Which of 12 films with (11-20) faces has an electron affinity of 2.96 eV, to within 0.09 eV? To answer this, the electron affinity is calculated candidate by candidate with HSE06@PBE, using GPAW. As a preliminary step, the crystal structures had been relaxed with PBEsol, and these structures were then used unchanged. Earlier calculations provide the band gap for every candidate, and these values are collected in the table below.

```
candidate         crystal structure                    film  band gap (eV)
ZrSiC2(11-20)                P6_3mc                   8.2 Å           1.66
GeSiC2(11-20)                   R3m         4.7 Å, H-capped           3.78
Al2InP3(11-20)                 P3m1                   5.9 Å           1.27
CdTe(11-20)                wurtzite                  13.8 Å           2.07
K2Be2AsP(11-20)               P-6m2                   7.6 Å           2.31
GaP(11-20)                 wurtzite                   3.8 Å           2.73
Cd4SbPCl2(11-20)                  –  9 Å, Sb at the surface           1.46
LaLuY2O6(11-20)                P3m1                   7.4 Å           4.27
ZnCdSeS(11-20)                 P3m1                   8.0 Å           2.79
Li3AgPCl(11-20)                 R3m                   7.1 Å           2.59
SiGe(11-20)                    R-3m         5.9 Å, H-capped           2.13
LiAlS2(11-20)                  P3m1                  11.3 Å           3.50
```

Earlier results for films with (11-20) faces show that those with a larger band gap mostly have a smaller electron affinity, and this guides the choice of the next candidate.

The search starts with Li3AgPCl(11-20), whose electron affinity is calculated to be 2.38 eV. This is too low, so the next candidate should have a smaller band gap. We choose CdTe(11-20), whose band gap is 2.07 eV, and obtain 3.66 eV. By a straight line through the last two results, the target lies near a band gap of 2.35 eV. K2Be2AsP(11-20) comes closest among the rest (2.31 eV) and gives 1.83 eV. The straight line through the last two results hits the target near 2.16 eV in band gap. Of the crystals left, SiGe(11-20) is nearest, with 2.13 eV. It comes out at 2.96 eV. This crystal thus meets the target within the tolerance, which concludes the search after four runs.